This section searches 12 crystals of space group P3m1 that contain carbon for a mean nearest-neighbour distance of 2.08 Å, with a tolerance of 0.01 Å. The calculations use GFN1-xTB in tblite and proceed candidate by candidate.

The following table gives the known mean atomic mass of each candidate.

| candidate | mean atomic mass (u) |
|---|---|
| HfSi4C5 | 35 |
| Ge2C | 52 |
| Si6SnC9 | 25 |
| TiSi3C4 | 23 |
| Si3Ge3SnC | 54 |
| NbSi3C4 | 28 |
| VSi3C4 | 23 |
| Si5Ge3SnC3 | 43 |
| Si7SnC4 | 30 |
| Si20SnC3 | 30 |
| SiGe5C2 | 52 |
| Ge6SnC | 71 |

In earlier results for crystals of space group P3m1 that contain carbon, the mean atomic mass and the mean nearest-neighbour distance mostly rise together, so a higher mean atomic mass points to a larger mean nearest-neighbour distance. This rule informs the choice. We begin with SiGe5C2, which gives 2.18 Å. The next candidate, Si5Ge3SnC3, has a lower mean atomic mass of 43 u, since the last result was too high. It gives 2.11 Å. A straight line through the last two results puts the target at a mean atomic mass of about 39 u. Among the remaining candidates, HfSi4C5 comes nearest with 35 u, and it gives 1.95 Å. The search ends without a match. On the results so far and the rule that guided the search, the wanted crystal should have a mean atomic mass between 35 u and 43 u. None of the untried candidates lies in that range. The closest result was that of Si5Ge3SnC3, at 2.11 Å.